## Looking through crystals of two elements for a given band gap

The goal is a band gap of 0.57 eV, within 0.10 eV, found among 13 crystals of two elements. The band gap of each candidate is calculated in turn with HSE06 in VASP. The geometries used here had been relaxed with r2SCAN first.

For guidance, here is the known mean atomic mass of each candidate.

\begin{tabular}{lrr}
\hline
candidate & structure & mean atomic mass (u) \\
\hline
BiTe & zinc blende & 168.29 \\
LaH3 & Fm-3m & 35.48 \\
PbSe2 & Pbcn & 121.71 \\
BaO & rock salt & 76.66 \\
PtW & Pmma & 189.46 \\
CrIr & P4/mmm & 122.11 \\
CoAs2 & P2\_1/c & 69.59 \\
CdSe & zinc blende & 95.69 \\
PdP2 & Pa-3 & 56.12 \\
TaPd & P4/mmm & 143.69 \\
BAs & R-3m & 42.87 \\
Au2As3 & C2/m & 123.74 \\
SnO2 & C2/c & 50.24 \\
\hline
\end{tabular}

We can use a trend seen before in crystals of two elements: a higher mean atomic mass mostly comes with a smaller band gap. It points to the next candidate.

1. First up is PtW, with a band gap of 0.00 eV.
2. Since the result is too low, we turn to BiTe, which has a lower mean atomic mass (168.29 u). It gives 0.00 eV.
3. That is too low, so next is a crystal with a lower mean atomic mass. This is TaPd, at 143.69 u, and it gives 0.00 eV.
4. The result is too low. We move to PbSe2, whose mean atomic mass is lower at 121.71 u, and get 0.64 eV.

This is the one. No further candidates are needed.